## Adjusting the strain along [0001] under uniaxial stress to reach a target volume per atom in AlSb (wurtzite)

At which strain along [0001] under uniaxial stress does the volume per atom of AlSb (wurtzite) reach 29.40 Å³, within 0.02 Å³? To answer this I ran calculations with r2SCAN in VASP. Only the settings -2.25, -1.5, -0.75 and 0 % can be run, and no values in between.

The calculation at 0 %, the first of the series, gave 29.54 Å³. It is known that stretching a crystal usually gives it more volume. As the value was too high, the next run used −0.75 %, and the result was 29.40 Å³. As this is within the tolerance, no further runs were needed. The search took two runs in total.